## Tuning the film height of MgCdCl4 (single layer) through the biaxial strain in its plane

The aim of this part of the work was to locate the biaxial strain in its plane for which the film height of MgCdCl4 (single layer) equals 2.798 Å within a tolerance of 0.006 Å. The calculations were carried out with PET-MAD-S 1.6+D3(BJ) in UPET. Since runs are possible only at 0, +0.8, +1.6 and +3.2 %, the answer is restricted to these values.

Starting at 0 %, we obtain 2.865 Å.

With the first run at the edge of the range giving too high a value, the search could continue in one direction only, and the run at +1.6 % then gave 2.802 Å. This is close enough to the target of 2.798 Å to fall within the tolerance, which ended the search.